We search for the biaxial strain in the (0001) plane that sets the band gap of Al2O3 (R-3c) to 5.36 eV within 0.04 eV. Each run uses PBE in FLEUR. All structures had been relaxed with PBEsol before these calculations. Calculations are available only at 0, +0.8, +1.6 and +2.4 %.

We start at 0 %. This gives 6.09 eV. Starting from the end of the range gives a value that exceeds the target. All remaining settings lie on one side. The next choice is +0.8 %, giving 5.85 eV. We draw a straight line through the last two results. It reaches the target at about +2.43 %. At +2.4 %, the nearest option, we obtain 5.37 eV. This is within the tolerance, so no further run is needed.